Calculations with PBE in VASP are used to find the share of Te replaced by S at which WMoTe4 (single layer) attains a mean nearest-neighbour distance of 2.49 Å, to within 0.02 Å. Runs can be carried out at 0, 25, 50, 75 and 100 %, and at no other setting.

Starting at 100 %, the calculation returns 2.42 Å.

The value from the first run, made at the end of the available range, is too low. The search accordingly moves to the settings that remain on one side, beginning with 50 %, which gives 2.54 Å.

By a linear estimate through the last two points, the target lies at about 71 %. The next run therefore uses 75 % and gives 2.48 Å.

With the result inside the tolerance, the search is complete after three runs.